Aim: to find the thickness of a film with (100) faces at which the mean nearest-neighbour distance of MgZnO2 (Pmn2_1) reaches 1.9331 Å, within 0.0010 Å. Method: MACE-MPA-0 calculations in MACE. The available settings are limited to 5, 6.6, 8.3 and 9.9 Å, and each run uses one of these.

Run 1, at 8.3 Å, gives 1.9469 Å. Too high. To learn which direction lowers it, the next run is at 5 Å, which gives 1.9273 Å.

Bracket: 5 Å to 8.3 Å. Next run at 6.6 Å, within the bracket: 1.9331 Å. That lies within the tolerance, and no further runs are needed.

All calculations performed are summarised in the following table, in chronological order.

```
thickness (Å)  mean nearest-neighbour distance (Å)
8.3                                         1.9469
5                                           1.9273
6.6                                         1.9331
```